Target: a pressure of −0.4 GPa ± 0.3 GPa for PbS (rock salt). Setting varied: volume per atom. Method: SVWN5, run in VASP. Only the settings 24.521, 25.042, 26.607 and 27.129 Å³ are available for runs.

The first run, at 24.521 Å³, gives 1.1 GPa. So far the value is too high, and a smaller volume means a higher pressure. Hence the next run uses 26.607 Å³. Result: −3.6 GPa. The last two runs give a linear estimate of about 25.19 Å³. At 25.042 Å³, the nearest available setting, the result is −0.3 GPa. With −0.3 GPa, the setting 25.042 Å³ meets the target of −0.4 GPa.